This section looks among 10 films that contain gallium for one whose ionisation energy lies within 0.080 eV of 4.406 eV. Each candidate was calculated in turn with BLYP in SIESTA. The geometry of each crystal comes from a prior relaxation with PBE.

I list below the band gap of the candidates, as known from earlier calculations.

| candidate | crystal structure | film | band gap (eV) |
|---|---|---|---|
| Ga3SbAs2(100) | I-4m2 | 4.2 Å | 0.993 |
| MgAlGaO4(11-20) | R3m | 7.9 Å | 2.388 |
| Al2Ga3AsP4(11-20) | R3m | 7.9 Å | 1.411 |
| AlGaIn2N4(010) | Cm | 8.4 Å | 0.933 |
| AlGaO3(100) | – | 12 Å, Al at the surface | 2.997 |
| AlGa2InO6(100) | – | 12 Å, In at the surface | 2.316 |
| ScAlGa2O6(100) | – | 12 Å, Sc at the surface | 3.364 |
| Ga5Sb2As2P(100) | Imm2 | 8.3 Å | 0.972 |
| Ga2InAsP2(100) | Imm2 | 8.1 Å | 1.338 |
| Ga2InSb2As(11-20) | P3m1 | 6.6 Å | 0.459 |

The choice was guided by earlier results for films that contain gallium, in which a larger band gap mostly came with a higher ionisation energy.

I began with AlGa2InO6(100), which gave 6.478 eV.

With the result too high, a smaller band gap was called for, and Ga2InSb2As(11-20) (0.459 eV) came next, giving 4.397 eV.

This crystal is the one that was sought, and the search ended after two runs.